This section searches 11 crystals that contain silver for one whose minimum direct gap equals 1.557 eV, allowing a deviation of 0.090 eV. Each candidate is calculated separately in the unnamed plane-wave code with HISS. The calculations were performed on crystal structures that had first been relaxed with HSE06.

Each candidate is listed below together with its mean atomic mass, which is already known.

```
candidate    structure  mean atomic mass (u)
Ag2GeTeS2         Imm2                  80.0
Ag2SiSe3        Cmc2_1                  80.1
Ag2SeO4           Fddd                  51.2
AlAgO2        P6_3/mmc                  41.7
CuAgHgSiTe4        I-4                 113.8
CdCuAgSiTe4        I-4                 102.8
InAg2BS4           I-4                  58.7
ZnCuAgSiTe4        I-4                  96.9
AlAgHg2S4        I-42m                  83.0
GaAg2BS4           I-4                  53.1
BeAg2SnS4          I-4                  59.0
```

The choice of candidates draws on earlier results for crystals that contain silver, which indicate that a higher mean atomic mass mostly goes together with a smaller minimum direct gap.

As the first candidate, CuAgHgSiTe4 is calculated, yielding a minimum direct gap of 1.009 eV. The result is below the target, which points to a crystal with a lower mean atomic mass. For CdCuAgSiTe4, with a mean atomic mass of 102.8 u, the value obtained is 1.495 eV. The deviation from the target lies within the tolerance. This crystal is accordingly the one sought, found after two runs.